The question here is which of 10 crystals that contain indium has a Young's modulus of 58.5 GPa, within 6.0 GPa. The Young's modulus is calculated with LDA in GPAW, for one candidate at a time.

Previous calculations have already established the formation energy of the candidates, and these values are listed here.

```
candidate           formation energy (eV/atom)
NaInF4 (R-3m)                           -2.795
In2AsP (P-4m2)                          -0.215
AlGaInAs3 (P3m1)                        -0.311
HfInAg2 (Heusler)                       -0.132
AlInO3 (R32)                            -2.562
In3AsP2 (P3m1)                          -0.217
InSb (zinc blende)                      -0.094
GaInSb2 (P-4m2)                         -0.105
In4AsP3 (I-42m)                         -0.224
Sc3InC (Pm-3m)                          -0.766
```

Earlier results for crystals that contain indium show that those with a higher formation energy mostly have a lower Young's modulus. This guides the choice among the candidates. A first calculation, for GaInSb2, gives 65.0 GPa. The value is above the target, and the next candidate is therefore InSb, whose formation energy of -0.094 eV/atom is higher. Its result is 57.5 GPa. This meets the target 58.5 GPa within the tolerance, and the search among the crystals concludes after two runs.